**Which of the crystals of space group Fm-3m has the wanted band gap**

Find which of 10 crystals of space group Fm-3m has a band gap within 0.10 eV of 1.50 eV. Each candidate is calculated in turn, using PW91 in GPAW 26.7.0. The following table lists the mean nearest-neighbour distance for each candidate, taken from earlier calculations.

\begin{tabular}{lr}
\hline
candidate & mean nearest-neighbour distance (Å) \\
\hline
Ba2LiAgF6 & 2.20 \\
K3Ba & 4.51 \\
In3W & 3.04 \\
Cs2SnBr6 & 2.95 \\
Sr2MoPbO6 & 2.19 \\
Cs2SnI6 & 3.21 \\
Cs2SnCl6 & 2.77 \\
Si3Sn & 2.88 \\
Cs2PbCl6 & 2.85 \\
Sr2CaMoO6 & 2.15 \\
\hline
\end{tabular}

In earlier results for crystals of space group Fm-3m, the mean nearest-neighbour distance and band gap mostly move in opposite directions, a larger mean nearest-neighbour distance going with a smaller band gap. This shapes the choice. Candidate 1 is Sr2CaMoO6, with a band gap of 2.04 eV. Since the value exceeds the target, we choose a larger mean nearest-neighbour distance: Cs2SnCl6 (2.77 Å), which gives 2.66 eV. Against expectation, Cs2SnCl6 moved away from the target. The mean nearest-neighbour distance is therefore not decisive on its own. The search continues. Since the value exceeds the target, we choose a larger mean nearest-neighbour distance: In3W (3.04 Å), which gives 0.00 eV. From the last two results, a straight line places the target at about 2.89 Å in mean nearest-neighbour distance. We take Si3Sn (2.88 Å) and obtain 0.00 eV. Too low, so Cs2PbCl6 is tried next, with its smaller mean nearest-neighbour distance of 2.85 Å. Result: 1.44 eV. That is close enough to the target, so this crystal is the answer.